# Screening crystals of two elements for a target shear modulus

Which of 14 crystals of two elements has a shear modulus of 118.33 GPa, within 4.00 GPa, is determined by calculating the shear modulus of one candidate at a time with PBE in VASP. Values of volume per atom for the candidates, as obtained in earlier calculations, are collected below.

```
candidate,structure,volume per atom (Å³)
Hg2Pt,antifluorite,23.2
AlCl3,R-3c,21.1
YTe,zinc blende,40.4
Si5Sn,P31m,22.6
MnCd,CsCl type,18.0
CoGe,CsCl type,12.6
HfS,WC type,17.2
PbF2,fluorite,18.0
Zr2Si,R-3m,21.7
MgS2,R-3m,20.9
VN,WC type,8.6
CoF2,rutile,12.0
CdO,wurtzite,17.1
GaN,zinc blende,11.8
```

For crystals of two elements, earlier results indicate that the shear modulus is mostly lower where the volume per atom is larger. This trend is used to select the next candidate.

1. YTe is calculated first. Its shear modulus is 1.95 GPa.
2. As the result lies below the target, Hg2Pt is chosen next for its smaller volume per atom of 23.2 Å³. It yields 12.17 GPa.
3. Since the value falls short of the target, the search moves to a smaller volume per atom and takes GaN (11.8 Å³). Its result is 103.27 GPa.
4. From the last two results, a linear estimate locates the target at a volume per atom of about 9.9 Å³. VN, at 8.6 Å³, is the closest candidate left and gives 258.62 GPa.

With a target of 118.33 GPa, the search yields no match after four runs. The results and the guiding rule indicate a volume per atom between 8.6 Å³ and 11.8 Å³ for the wanted crystal, but the untried candidates all lie outside this interval. The result nearest to it was that of GaN, 103.27 GPa.